Finding the strain along [010] under uniaxial stress at which HfSnO4 (Cmmm) reaches a target minimum direct gap

The task is to bring the minimum direct gap of HfSnO4 (Cmmm) to 2.142 eV, within 0.005 eV, by changing the strain along [010] under uniaxial stress. Each run is a PBEsol calculation in GPAW with local orbitals. We can only run the calculation at -2, -1, 0, +1 and +2 %. No other settings are available.

The first setting is 0 %. It gives 2.101 eV. This is too low. One run does not show which way to go, so we try +1 %. It gives 2.074 eV. That step made things worse. We go the other way, to −1 %, which gives 2.124 eV. A linear estimate puts the target at about −1.7 %. We choose the nearest setting, −2 %. The run gives 2.143 eV. It is within the tolerance. So four runs were enough to reach the target.